The task is to find the biaxial strain in the (0001) plane at which Ge2As2Te5 (P-3m1) has a minimum direct gap of 0.386 eV, give or take 0.008 eV. We use rVV10 in VASP and try one setting after another. Only -1.2, 0, +1.2 and +2.4 % are available as settings for the runs, and any answer must be chosen from among them.

We begin with a first run at 0 %, which gives 0.404 eV. That lies above the target, and one run alone cannot tell us the direction. A second run at +2.4 % gives 0.335 eV. Since the results at 0 % and +2.4 % fall on either side of the target, we try +1.2 %, a setting between the two, and get 0.366 eV. No setting hits the target 0.386 eV within the tolerance. It lies between the results for 0 % and +1.2 %, two neighbouring settings, and 0 % is the nearer of them, with 0.404 eV. A straight line between those two results would meet the target at about +0.6 %.